The aim is to find which of 11 crystals that contain lanthanum has a density of states near the Fermi level of 0.46 states/eV per atom, within 0.02 states/eV per atom. The density of states near the Fermi level is calculated for one candidate at a time with r2SCAN in VASP. Geometries come from a prior relaxation with PBEsol. For each candidate, the mean atomic mass is available in advance:

```
candidate,mean atomic mass (u)
NaLaTi2S6 (P4/mmm),45.00
LaCoAsO (P4/nmm),72.19
CsLaTi2S6 (P-6m2),55.99
La6ZnSnC2 (P4/mmm),104.16
LaIn2SiGe (I4mm),93.85
La2Sc2SiPb (I4mm),100.50
LaAl3Cu (I4mm),56.68
La2AlFeO6 (P4/mmm),45.66
La2CF (R-3m),77.21
LaMg2Ni (Cmcm),61.55
LaYV2O6 (P-3m1),42.57
```

To steer the search, the trend from earlier results for crystals that contain lanthanum is used. Where the mean atomic mass is higher, the density of states near the Fermi level is mostly higher as well.

CsLaTi2S6 is calculated first and gives 0.21 states/eV per atom. To bring the value up, LaCoAsO is calculated next, with a higher mean atomic mass of 72.19 u. It yields 0.26 states/eV per atom. Since the value is below the target, a crystal with a higher mean atomic mass is chosen next. This is LaIn2SiGe (93.85 u), which gives 0.52 states/eV per atom. To bring the value down, La2CF is calculated next, with a lower mean atomic mass of 77.21 u. It yields 0.35 states/eV per atom. The search ends without a match. Judging from the results so far and the rule guiding the search, the wanted crystal should have a mean atomic mass between 77.21 u and 93.85 u, but none of the remaining candidates falls in that range. The closest result was that of LaIn2SiGe, at 0.52 states/eV per atom.